## How to find the pressure that gives SnPbO3 (cubic perovskite) a wanted mean nearest-neighbour distance

Here we search for the pressure that gives SnPbO3 (cubic perovskite) a mean nearest-neighbour distance of 2.242 Å, with a tolerance of 0.002 Å, by running BLYP calculations in VASP. Runs are available at 0, 3, 6 and 9 GPa and at no other settings.

The first run, at 6 GPa, gives 2.227 Å. The result is too low, and pressure usually brings the atoms closer together. Following that, we choose 0 GPa for the next run and obtain 2.257 Å. A straight line through the last two runs reaches the target at about 3.0 GPa. The nearest available setting is 3 GPa, which gives 2.242 Å. We are now close enough to the target of 2.242 Å, and the search is complete after three runs.

It helps to collect all the runs in one place, so the table below gives them in the order they were made.

```
pressure (GPa)  mean nearest-neighbour distance (Å)
6                                             2.227
0                                             2.257
3                                             2.242
```